The question is which of 14 films with (11-20) faces that contain arsenic has an ionisation energy of 4.0 eV, within 0.1 eV. To answer it, the ionisation energy is calculated with PBEsol in VASP 6.6.1, one candidate after the other. Below, the mean nearest-neighbour distance of each candidate is given as found in earlier calculations.

```
candidate            crystal structure                     film  mean nearest-neighbour distance (Å)
SrZn2SbAs(11-20)                  P3m1                    6.5 Å                                 2.64
Al4InAs3P2(11-20)                  R3m                    4.0 Å                                 2.37
AlGa4As3P2(11-20)                  R3m                    3.9 Å                                 2.34
ZnGeAsP(11-20)                     R3m                    3.9 Å                                 2.28
Al3Ga2SbAs4(11-20)                 R3m                    6.1 Å                                 2.47
Ga3In2As4P(11-20)                  R3m                    6.1 Å                                 2.45
Ga2AsN(11-20)                     P3m1                    5.4 Å                                 2.03
GaInAs2(11-20)                    P3m1                    8.3 Å                                 2.48
LaZnAgAs2(11-20)                  P3m1                    8.6 Å                                 2.60
Al5As3P2(11-20)                    R3m                    5.9 Å                                 2.39
GaIn4As4P(11-20)                   R3m                    6.3 Å                                 2.54
MgSiAs2(11-20)                    P3m1                   10.1 Å                                 2.36
Mg5Si5Bi2As8(11-20)                  –  10 Å, Bi at the surface                                 2.41
Al2SbAs(11-20)                     R3m                    4.2 Å                                 2.47
```

Earlier results for films with (11-20) faces that contain arsenic show that those with a larger mean nearest-neighbour distance mostly have a lower ionisation energy. This guides the choice of candidates. The search begins with ZnGeAsP(11-20). Its ionisation energy is 5.5 eV. To bring the value down, the search moves to a larger mean nearest-neighbour distance. With 2.64 Å, SrZn2SbAs(11-20) is chosen, and it gives 3.8 eV. A linear estimate based on the last two results points to a mean nearest-neighbour distance of about 2.60 Å, and LaZnAgAs2(11-20), the nearest remaining candidate at 2.60 Å, yields 4.0 eV. The result is close enough to 4.0 eV, so this crystal is the one the search was looking for.